We ask at which strain along [11-20] under uniaxial stress the band gap of ZnCd3Se4 (P3m1) reaches 1.644 eV, within 0.005 eV, and answer with HSE06 calculations in VASP. A relaxation with PBEsol precedes these calculations and fixes the structures. Runs are available at 0, +1.5, +3 and +4.5 % and at no other setting.

We start at 0 % and obtain 1.711 eV. The opening run at the edge of the range returns a value above the target. That leaves settings on one side only, and +3 % comes next, with a result of 1.645 eV. The setting +3 % gives 1.645 eV and so meets the target. We stop after two runs.